# Pressure needed to reach a target volume per atom in CaMnO3 (cubic perovskite)

For CaMnO3 (cubic perovskite), the question is which pressure gives a volume per atom of 10.4 Å³, within 0.1 Å³. Calculations with r2SCAN, run in VASP 6.6.1, are used to answer it. For this question, results exist at 0, 2.5, 5 and 7.5 GPa only.

At 2.5 GPa, the starting point, the result is 10.2 Å³.

The value so far is too low. Since pressure lowers the volume per atom, the next setting to try is 0 GPa, which gives 10.4 Å³. This is within the tolerance, so the search ends here.